For ScTlS2 (P6_3/mmc), what biaxial strain in the (10-10) plane gives a strain normal to the plane of -1.323 % within 0.100 %? Calculations with PET-OMAD-S, done in UPET 0.3.1, will tell us. Only a fixed set of settings is available for the runs, namely -2, -1, +1 and +2 %.

We begin at -1 % and obtain 0.714 %. The result so far is too high. Since a crystal that is stretched in a plane usually gets thinner across it, the next setting should lie on the side that corrects this, so we ran +2 %, which gave -1.349 %. This meets the target within the tolerance, and the search stops here. All together, two runs were made. If we interpolate between the runs, the setting for exactly -1.323 % comes out at about +1.96 %.